### Finding the strain along [0001] under uniaxial stress that sets the mean nearest-neighbour distance of MgZn2Hg3S6 (P3m1)

Target: a mean nearest-neighbour distance of 2.441 Å for MgZn2Hg3S6 (P3m1), within 0.001 Å. Setting: strain along [0001] under uniaxial stress. Method: PBE in Quantum ESPRESSO. Calculations are available only at -2.25, -1.5, -0.75 and 0 %.

The first run, at -0.75 %, gives 2.448 Å. Because stretching a crystal usually moves its atoms apart, a result that is too high points to -2.25 %. That setting gives 2.441 Å. The target is reached within the tolerance. In total, two runs were made.